Here we search 11 crystals of space group P3m1 that contain tellurium for a mean nearest-neighbour distance of 2.73 Å, allowing 0.02 Å either way. Every calculation is a MACE-MPA-0+D3(BJ) run in MACE 0.3.16, made for one candidate before moving on.

The table lists the candidates together with their mean atomic masses, which are already known.

```
candidate	mean atomic mass (u)
AlGaIn2Te4	105
BiSb5Te6	132
GaInTeSe	98
Zn3Cd2HgTe6	116
Al8Te3Se3S2	56
WMoTe2Se2	115
Ga3InTeSe3	86
In8Te3Se3S2	100
BiSbTe3	143
MgZnCdTe3	97
Ga8Te3Se3S2	78
```

For crystals of space group P3m1 that contain tellurium, earlier results indicate that the mean nearest-neighbour distance is mostly larger where the mean atomic mass is higher. We let this steer the search.

Starting with BiSb5Te6, the calculation gives 3.03 Å. That is too high, so we turn to a crystal with a lower mean atomic mass: MgZnCdTe3, whose mean atomic mass is 97 u. It gives 2.73 Å. That matches the target of 2.73 Å, so this crystal is the one sought.